A target density among crystals that contain rhodium

Target: a density of 19.49 g/cm³, with a tolerance of 0.20 g/cm³, from a pool of 9 crystals that contain rhodium. We calculate candidates one by one with PBEsol in VASP 6.6.1.

This table gives the known mean atomic mass for every candidate.

\begin{tabular}{lrr}
\hline
candidate & structure & mean atomic mass (u) \\
\hline
Sc3Rh2Ru & P-3m1 & 74 \\
Ti2Zn3Rh3 & Fmmm & 75 \\
Ni2Rh7 & P-31m & 93 \\
ScRh6Te2C2 & Pm & 86 \\
Co5RhW2 & Amm2 & 96 \\
PtRhIr2 & P4/mmm & 171 \\
Al2Ni3Cu2Rh & Fmm2 & 58 \\
La2CdRh2 & P4/mbm & 119 \\
In2Rh & I4/mcm & 111 \\
\hline
\end{tabular}

We can use what is known for crystals that contain rhodium. In earlier results, those with a higher mean atomic mass mostly had a higher density, so that is how we pick.

We start with Ni2Rh7: 11.97 g/cm³.

The result falls short, so we pick PtRhIr2, whose mean atomic mass is higher at 171 u. We get 19.56 g/cm³.

So this crystal is the one we were looking for.